**Finding a target formation energy among crystals that contain cobalt**

Sought is a crystal among 11 crystals that contain cobalt whose formation energy is -0.13 eV/atom (within 0.03 eV/atom). Candidates are calculated one after the other with PBE, using the unnamed code.

The candidates are listed with their known mean atomic mass.

| candidate | structure | mean atomic mass (u) |
|---|---|---|
| Co2Ni2SiGe3 | P1 | 60 |
| CoNi5CuPt | I2_12_12_1 | 76 |
| Co2NiRu3 | P4/mmm | 80 |
| CoIr3C | P4/mmm | 130 |
| Mn3Fe7Co4 | P4/mmm | 57 |
| FeCoB2 | Pbcm | 34 |
| TiCo6Ge6 | P6/mmm | 64 |
| CdCo6Ge6 | P6/mmm | 69 |
| BaLaCo2O6 | P4/mmm | 49 |
| TaCo8NiW2 | Pmm2 | 90 |
| Fe3Co4Pd5 | Pmmm | 78 |

Earlier results for crystals that contain cobalt show that those with a higher mean atomic mass mostly have a higher formation energy. This was used to guide the choice of candidates. For Co2Ni2SiGe3, the first candidate, a formation energy of -0.33 eV/atom is calculated. Too low a value is found, so the search moves to a higher mean atomic mass. For CdCo6Ge6, with 69 u, -0.11 eV/atom is obtained. Since the result lies within the tolerance of the target, the search among the crystals is ended here, after two runs.